For Al2CoRh (P4/mmm), we search for the strain along [100] under uniaxial stress that brings the minimum optical phonon frequency to 156.3 cm⁻¹, allowing a deviation of 0.7 cm⁻¹. All runs use RPBE in SIESTA 5.4.2. Only the following settings are available for runs: -1.5, -0.75, 0, +0.75 and +1.5 %.

Starting at −1.5 %, we find 164.9 cm⁻¹. The result at the extreme setting exceeds the target, which leaves settings on a single side. Of these, −0.75 % is the next to run, and it returns 162.8 cm⁻¹. Drawing a straight line through the last two results, we expect the target near +1.57 %. We run at +1.5 %, the closest setting available, and obtain 151.4 cm⁻¹. A straight line through the last two runs reaches the target at about +0.53 %. The nearest available setting is +0.75 %, which gives 156.4 cm⁻¹. Since this is within the tolerance, the search is finished after four runs.

The table below lists every run described above, in the order in which it was carried out.

```
strain (%),min. optical phonon at Γ (cm⁻¹)
-1.5,164.9
-0.75,162.8
1.5,151.4
0.75,156.4
```